Among 11 crystals that contain aluminium, the one sought has a transverse speed of sound of 3.125 km/s, allowing 0.100 km/s. Its transverse speed of sound is obtained candidate by candidate with MACE-MPA-0 in MACE. Each candidate's mean nearest-neighbour distance, taken from earlier calculations, is shown in the following table.

| candidate | structure | mean nearest-neighbour distance (Å) |
|---|---|---|
| AlGa3InAs4N | Cm | 2.3066 |
| TaAlO4 | Cmmm | 1.9582 |
| LuScAl2O6 | P4/mmm | 1.9710 |
| Al3In3AsP5 | Pmm2 | 2.4457 |
| AlGa2InSb4 | Cm | 2.7008 |
| AlCo2Rh | R-3m | 2.5216 |
| ScAlO3 | P4/mbm | 1.9263 |
| Sc2AlGaN4 | I-4 | 1.9763 |
| AlIn3Cd2O8 | R-3m | 2.0826 |
| AlGa3Sb2N2 | Cm | 2.1611 |
| TiAlIr4 | F-43m | 2.7146 |

For crystals that contain aluminium, earlier results show that the transverse speed of sound is mostly lower where the mean nearest-neighbour distance is larger. This rule guides which candidate comes next. The first candidate is ScAlO3, with a transverse speed of sound of 5.321 km/s. Too high a value calls for a larger mean nearest-neighbour distance. The candidate Al3In3AsP5, with 2.4457 Å, is calculated next and gives 3.109 km/s. This is the crystal the search was looking for, found after two runs.